Which pressure gives Nb3Si (Pm-3n) a lattice parameter a of 5.0223 Å, to within 0.0030 Å? Calculations with PBEsol in VASP are used to find out. Consider only 0, 2, 4, 6 and 8 GPa, since runs at any other setting are not possible here.

The run at 0 GPa returns 5.0571 Å. The current result is too high. It is known that pressure usually shortens the lattice parameters. The search therefore moves to 2 GPa, which gives 5.0401 Å. From the last two runs, a linear estimate gives 4.1 GPa. The run at the nearest setting, 4 GPa, yields 5.0239 Å. The tolerance is satisfied, and the search is complete.